I am looking for the biaxial strain in the (0001) plane at which the mean nearest-neighbour distance of SiGePb2N4 (P3m1) comes to 1.9488 Å (within 0.0010 Å), using PET-OMat-S+D3(BJ) in UPET 0.3.1. I have set up calculations at -1, 0, +1 and +2 % only. Settings between these values are not possible.

I started at 0 %, which gives 1.9353 Å. The value so far was too low. Since stretching a crystal usually moves its atoms apart, I moved to +1 %, on the side this points to, and obtained 1.9419 Å. On a linear estimate through the last two runs, the target lies at about +2.0 %. I used +2 %, the nearest available, and obtained 1.9484 Å. That is close enough to the target of 1.9488 Å, and the search ends here.